### Which biaxial strain in the (001) plane gives Ga3AlN4 (Cm) the wanted mean nearest-neighbour distance

The task is to find the biaxial strain in the (001) plane that gives Ga3AlN4 (Cm) a mean nearest-neighbour distance of 1.9489 Å within 0.0010 Å. Each run is a PET-OMat-S calculation in UPET. Only -1, 0, +1 and +2 % are available as settings for the runs.

A first calculation at 0 % returns 1.9350 Å. So far the value is too low. The next setting follows from the fact that stretching a crystal usually moves its atoms apart, which points to +1 %. Its result is 1.9424 Å. From the last two runs, a linear estimate lands at about +1.9 %. At +2 %, the closest setting available, the result is 1.9492 Å. At +2 % the result is 1.9492 Å, so the target is met after three runs.